Our question: among 15 point defects in crystals that contain bromine, which one has a maximum gap near the Fermi level of 0.659 eV, to within 0.100 eV? Each candidate is calculated separately with PBEsol in GPAW 26.7.0. The table below lists the distance to the site's neighbours of each candidate, taken from earlier calculations.

| candidate | crystal structure | defect | mean distance to neighbours (Å) |
|---|---|---|---|
| LiCrPBr | P3m1 | Te-doped, cell of 36 atoms | 2.7449 |
| Sr2H2BrCl | P4mm | Se-doped, cell of 24 atoms | 3.3168 |
| NaAgBr2 | R-3m | I-doped, cell of 28 atoms | 3.0123 |
| RbBr | Immm | 25% Sr, +3% biaxial strain in the (110) plane | 3.3155 |
| CsBrF4 | Immm | S-doped, cell of 24 atoms | 1.7881 |
| CuBr | zinc blende | Ni-doped, cell of 32 atoms | 2.3819 |
| SrLi4Se2Br2 | P4/mmm | Cl-doped, cell of 36 atoms | 2.4743 |
| Mg2PBr | Cm | 25% Se, −3% biaxial strain in the (11-20) plane | 2.5857 |
| Li2BrCl | Imma | Se-doped, cell of 32 atoms | 2.6835 |
| Cs2IBr | I4/mmm | Te-doped, −0.8% biaxial strain in the (001) plane, cell of 32 atoms | 3.8657 |
| Rb2IBr | P4/mmm | Se-doped, cell of 32 atoms | 3.4596 |
| CdIBr | – | S-doped, sheet, cell of 36 atoms | 2.4945 |
| LiBr | wurtzite | Cu-doped, cell of 36 atoms | 2.4464 |
| MoAsBr | – | Cl-doped, sheet, cell of 36 atoms | 2.4135 |
| Ge4P2BrCl | – | Se-doped, sheet, cell of 32 atoms | 2.4615 |

For point defects in crystals that contain bromine, earlier results suggest that a larger distance to the site's neighbours usually goes with a larger maximum gap near the Fermi level. This helps us decide which candidate to try.

The first candidate is Se-doped Rb2IBr, and its maximum gap near the Fermi level comes out as 3.290 eV.

The result is above the target. Following the rule of thumb, we move to a smaller distance to the site's neighbours and choose Ni-doped CuBr (2.3819 Å), which gives 0.231 eV.

From a linear estimate through the last two points, the target lay near a distance to the site's neighbours of 2.5327 Å. The nearest candidate left was S-doped CdIBr, with 2.4945 Å. Its result was 2.606 eV.

We are above the target, so we go to Cl-doped MoAsBr, whose distance to the site's neighbours of 2.4135 Å is smaller. This gives 0.727 eV.

This lies within the tolerance, so the search ends with this crystal.